For AlRu2Mo (Heusler), we seek the pressure that yields a mean nearest-neighbour distance of 2.6145 Å to within 0.0020 Å, by means of PET-OMat-S calculations in UPET. No settings other than 0, 3, 6 and 9 GPa were included in the calculations.

The first calculation, at 0 GPa, gives 2.6453 Å. The result to date is too high. It is established that pressure usually brings the atoms closer together, so the search continues with 6 GPa, for which a value of 2.6242 Å is obtained.

A linear estimate based on the last two runs places the target near 8.8 GPa. The closest setting available is 9 GPa, which yields 2.6147 Å. The target is reproduced within the tolerance, and the search terminates at this point.